Finding the share of Sr replaced by Ba that gives Sr2NbAlO6 (P4/mmm) a chosen lattice parameter a

The question here is at which share of Sr replaced by Ba the lattice parameter a of Sr2NbAlO6 (P4/mmm) reaches 3.95 Å, within 0.01 Å. We answer it with r2SCAN calculations in the unnamed code. The list of possible settings is short: 0, 25, 50, 75 and 100 %. Nothing outside that list can be run.

First we try 50 %. The result is 3.97 Å. The result is too high, and we need a second point to know which way to move. At 75 % we get 3.99 Å.

Putting a straight line through the last two results puts the target at roughly 25 %. The closest setting is 25 %, and there we get 3.95 Å. This result is close enough to the target of 3.95 Å, which ends the search.